A wanted maximum zone-centre phonon frequency without LO shift among crystals that contain sodium

The aim is to find, among 11 crystals that contain sodium, one with a maximum zone-centre phonon frequency without LO shift of 181.8 cm⁻¹, to within 20.0 cm⁻¹. Candidates are calculated one after another with PET-OMAD-S, using UPET 0.3.1. From previous calculations, the mean nearest-neighbour distances of the candidates are:

```
candidate         mean nearest-neighbour distance (Å)
NaSn (P4/mmm)                                   3.198
NaAgCl2 (P4/mmm)                                2.740
NaZn2 (P6/mmm)                                  2.744
Na2Mg2SeC (Pmm2)                                2.453
NaO (P4_2/mmc)                                  2.111
Na4TiP2O9 (Cmme)                                1.780
NaYAsBr (R3m)                                   2.879
NaInSe2 (I4/mcm)                                2.778
NaAlSi (P4/nmm)                                 2.745
Na2HgCl3 (P-3m1)                                2.841
BaNaInP2 (P-4m2)                                2.972
```

In previous results for crystals that contain sodium, the maximum zone-centre phonon frequency without LO shift is mostly lower when the mean nearest-neighbour distance is larger. That trend guides which candidate to try. The first candidate is NaO, with a maximum zone-centre phonon frequency without LO shift of 409.3 cm⁻¹. Above the target. Next is Na2Mg2SeC, with a mean nearest-neighbour distance of 2.453 Å, which is larger. The calculation gives 616.0 cm⁻¹. Against expectation, the result for Na2Mg2SeC is further off. So more than the mean nearest-neighbour distance matters, and we keep searching. Since the value lies above the target, we take NaSn, whose mean nearest-neighbour distance is larger at 3.198 Å. Its result is 168.8 cm⁻¹. So this crystal meets the target 181.8 cm⁻¹, and no further candidates need to be checked.